At which share of Zr replaced by Hf does the lattice parameter c of Zr2CN (C2/m) reach 7.8551 Å, within 0.0060 Å? We answer this with MACE-MPA-0 calculations in MACE. The setting can take the values 0, 33.3, 66.7, 83.3 and 100 %, and runs at intermediate settings are not possible.

We start at 66.7 % and obtain 7.7961 Å. The result falls short of the target. To find the direction, we run at 83.3 % and obtain 7.7849 Å. Wrong direction: the next run goes to 33.3 %, on the opposite side, and yields 7.8540 Å. This is within the tolerance, so the search stops here.